Objective: find the pressure at which the volume per atom of ScAs (rock salt) reaches 19.788 Å³ within 0.080 Å³. Each run is a PW91 calculation in SIESTA. Runs are available only at the following settings: 0, 2, 4 and 8 GPa.

The first run is made at 2 GPa and gives 20.251 Å³. As pressure lowers the volume per atom, a value that is too high indicates on which side to continue. The next run uses 4 GPa and yields 19.840 Å³. This is within the tolerance, and the search ends.